Searching crystals of space group R3m that contain copper for a wanted elastic constant C44

Which of 10 crystals of space group R3m that contain copper has an elastic constant C44 of 59.49 GPa, within 1.00 GPa? We calculate the elastic constant C44 with EAM in LAMMPS, one candidate at a time.

For each candidate, the volume per atom is already known from earlier calculations. The values are collected in the following table.

```
candidate	volume per atom (Å³)
AlCu3Ag	14.199
Co2NiCu	11.239
NiCu2Ag	13.345
Ni2Cu4Pt	11.873
CoCu2Pt	12.328
AlCu2Ag2	15.145
CoNi3Cu4	11.367
Ti2Cu2Ag	15.653
AlCoCu2	12.794
AlCu2Ag	14.613
```

Earlier results show that, for crystals of space group R3m that contain copper, the elastic constant C44 is mostly lower where the volume per atom is larger. This is the rule we use to pick candidates. We begin with AlCoCu2, which gives 24.16 GPa. The value lies below the target, so we turn to CoNi3Cu4, whose volume per atom of 11.367 Å³ is smaller. It comes out at 59.23 GPa. That makes this crystal the one we wanted, and the search is done.